**Target maximum zone-centre phonon frequency without LO shift among crystals of three elements**

Which of 12 crystals of three elements has a maximum zone-centre phonon frequency without LO shift of 333.63 cm⁻¹, within 20.00 cm⁻¹? I calculate the maximum zone-centre phonon frequency without LO shift with PET-OMat-S in UPET, one candidate at a time. Earlier calculations provide the bulk modulus for each candidate, as follows.

```
candidate  structure  bulk modulus (GPa)
Zr3CN            R3m               162.1
Si14GeSn       P-4m2                80.1
Al4SbAs3       P-43m                61.8
Al4InN5         R-3m               218.2
TaCo2O4         Imma               143.4
InAg6Sn         Pmm2                70.1
In3Ni3Sn2         Pm                70.8
Cd3Ni3S4          Pm                51.5
LiCo2O4       spinel               123.9
LuYCo4         F-43m               100.8
Ti4CN3        P4/mmm               263.9
ThPt2Ge2      P4/nmm               143.3
```

For crystals of three elements, a higher bulk modulus has mostly gone with a higher maximum zone-centre phonon frequency without LO shift in earlier results, and this guided my choice.

InAg6Sn comes first, and its maximum zone-centre phonon frequency without LO shift is 168.44 cm⁻¹. That is too low, so I take a crystal with a higher bulk modulus next: LiCo2O4, with 123.9 GPa. It gives 610.58 cm⁻¹. From a straight line through the last two points, the target should lie at a bulk modulus of about 90.2 GPa. Among the remaining crystals, Si14GeSn at 80.1 GPa is closest. It gives 485.16 cm⁻¹. Since the value is above the target, I choose In3Ni3Sn2, whose bulk modulus is lower at 70.8 GPa. Its result is 214.02 cm⁻¹. I am ending the search without a match. From the results so far and the rule that guided the search, the crystal I want should have a bulk modulus between 70.8 GPa and 80.1 GPa, but none of the untried candidates falls in that range. The closest result was that of In3Ni3Sn2, at 214.02 cm⁻¹.